Task: determine the biaxial strain in the (001) plane for which the in-plane stress of NbCr2Si6 (C222) equals -4.4 GPa to within 0.8 GPa, using PBEsol calculations in VASP. Only -2, -1, +1 and +2 % may be used as settings for the runs.

At +2 % the result is 7.5 GPa.

The current result is too high. Given that more stretching needs more tensile stress, -1 % is the sensible next choice, and it yields -4.4 GPa. This falls within the tolerance, which ends the search.